To find which of 12 crystals of space group Cmcm reaches a band gap of 1.14 eV to within 0.10 eV, candidates were calculated in turn using r2SCAN+rVV10 as implemented in the unnamed plane-wave code. For all candidates, the mean atomic mass is known beforehand, as shown below.

```
candidate,mean atomic mass (u)
PbS,119.63
Ga2O3,37.49
YSi,58.50
AlN,20.49
MgO,20.15
Na2CrO4,23.14
CuI,95.22
CaBi2,152.68
PbSe,143.09
GaN,41.87
CaSi,34.08
SnS,75.38
```

Earlier results for crystals of space group Cmcm show that those with a higher mean atomic mass mostly have a smaller band gap, and this trend guided the choice. Starting with AlN, the calculation gives a band gap of 3.35 eV. As the value is above the target, PbS is chosen next for its higher mean atomic mass of 119.63 u, and it gives 1.34 eV. According to a linear estimate, the target corresponds to a mean atomic mass of about 129.49 u. The candidate closest to this among those left is PbSe (143.09 u), with a result of 1.17 eV. Its result meets the target of 1.14 eV within the tolerance, which identifies it as the crystal sought.